Which of 14 point defects in crystals that contain oxygen has a change in volume per atom of 3.9 %, within 0.3 %? The change in volume per atom is calculated with LDA in CP2K, one candidate at a time.

The table gives the distance to the site's neighbours of the candidates, known from earlier calculations.

| candidate | crystal structure | defect | mean distance to neighbours (Å) |
|---|---|---|---|
| GaBO3 | R-3c | 16.7% N | 1.4447 |
| Si3GeO8 | P2/m | 8.33% B | 1.9061 |
| ZnO | zinc blende | 3.7% Pb | 2.2433 |
| SnO2 | P1 | 6.25% N | 2.0370 |
| PbO | P6_3mc | Bi-doped, cell of 32 atoms | 2.2200 |
| Mg6ZnCdO8 | P2/m | 6.25% F | 2.2362 |
| RbLaGe2O6 | P4/mmm | 8.33% N | 1.9006 |
| MgCu2O3 | Pmmn | 8.33% N | 2.0442 |
| ZnAl2O4 | spinel | 12.5% Si | 1.8088 |
| MgZnAl4O8 | F-43m | Cl-doped, cell of 28 atoms | 2.3588 |
| ZnCuO2 | P3m1 | 25% Ga | 1.8654 |
| MgZn2CdO4 | Pm | 25% In | 2.0841 |
| GeO2 | P4_2/mnm | Se-doped, cell of 48 atoms | 1.9850 |
| Al2O3 | R-3c | 16.7% Br | 2.6867 |

The search is guided by a trend seen in earlier results for point defects in crystals that contain oxygen: where the distance to the site's neighbours is larger, the change in volume per atom is mostly larger as well. The search starts with ZnCuO2 with 25% Ga, which gives 0.7 %. This is too low, so the next candidate has a larger distance to the site's neighbours: Se-doped GeO2, at 1.9850 Å. It gives 1.7 %. A straight line through the two latest results gives about 2.2481 Å for the distance to the site's neighbours. The nearest candidate left, ZnO with 3.7% Pb at 2.2433 Å, gives 2.1 %. Too low, so the search moves to a larger distance to the site's neighbours. The choice is Cl-doped MgZnAl4O8, with 2.3588 Å, which gives 6.1 %. The search ends without a match. From the results so far and the rule that guided the search, the wanted crystal should have a distance to the site's neighbours between 2.2433 Å and 2.3588 Å, yet no untried candidate falls in that range. The closest result was 2.1 %, for ZnO with 3.7% Pb.